Setting the biaxial strain in the (10-10) plane to obtain a given minimum direct gap for AlInO3 (R32)

For AlInO3 (R32), we search for the biaxial strain in the (10-10) plane that gives a minimum direct gap of 2.71 eV, within 0.02 eV, using PBE as implemented in GPAW. The structures come from a prior relaxation with PBEsol. We compute this quantity only at -2, -1, 0, +1 and +2 %.

A first calculation at 0 % gives 2.94 eV. This lies above the target, and one point cannot show how the value changes, so a second run follows at −2 %. It gives 3.01 eV. The value departs further from the target, so the next run lies on the opposite side, at +1 %. It yields 2.83 eV. From a linear estimate, the target lies at about +3.0 %. The nearest setting we can use is +2 %, and it yields 2.70 eV. With this value inside the tolerance around the target of 2.71 eV, the search concludes.